The question was at which share of W replaced by Nb the lattice parameter a of W3MoSe2S6 (single layer) would be 6.45 Å, with a tolerance of 0.01 Å. It was answered by runs with MACE-MPA-0 in MACE. Only the settings 0, 33.3, 66.7 and 100 % were open to calculation.

The run at 100 % came first and gave 6.64 Å.

The value from the first run was too high, and that run had already used a setting at the limit of the range. This left settings on one side only. The run with 33.3 % gave 6.54 Å.

The result had moved toward the target without reaching it, so 0 %, further in the same direction, was tried next and gave 6.45 Å.

The target of 6.45 Å was thereby met within the tolerance, and the search ended after three runs.